How to search crystals of space group R3m for a target maximum zone-centre phonon frequency without LO shift

Which of these 8 crystals of space group R3m has a maximum zone-centre phonon frequency without LO shift of 462.51 cm⁻¹, to within 10.00 cm⁻¹? To find out, we calculate the maximum zone-centre phonon frequency without LO shift for one candidate at a time, using PET-MAD-S 1.6 in UPET 0.3.1.

The following table gives one value per candidate: its volume per atom, as found in earlier calculations.

```
candidate   volume per atom (Å³)
ZrHfSiN                    15.30
Zn4CdTe2S3                 24.18
Si4GeSn3                   25.59
GaBSbAs                    20.35
PdPtTe2                    23.63
Si3Ge2Sn5                  27.97
In4BAs2N3                  18.19
Ga4Sb2PN                   22.09
```

Earlier calculations on crystals of space group R3m show a trend that guides our choice: crystals of this kind with a larger volume per atom mostly have a lower maximum zone-centre phonon frequency without LO shift.

We start with In4BAs2N3, whose maximum zone-centre phonon frequency without LO shift comes out as 1268.39 cm⁻¹.

Since the value exceeds the target, the next candidate should have a larger volume per atom. The calculation for Si3Ge2Sn5, whose volume per atom is 27.97 Å³, gives 442.96 cm⁻¹.

Too low, so next comes Si4GeSn3 with a smaller volume per atom of 25.59 Å³, giving 456.88 cm⁻¹.

We can stop here: this crystal meets the target of 462.51 cm⁻¹.